The search determines the thickness of a film with (111) faces at which the mean nearest-neighbour distance of CeAl3 (Cu3Au type) reaches 2.935 Å to within 0.005 Å, using r2SCAN calculations in the unnamed code. Values exist only at 5, 9.9, 14.9 and 19.9 Å, with no intermediate settings.

Run one, at 19.9 Å, gives 2.964 Å. A value above the target at the outermost setting leaves settings on one side only. The next, 14.9 Å, yields 2.937 Å. The result matches the target of 2.935 Å within the tolerance, so the search ends after two runs.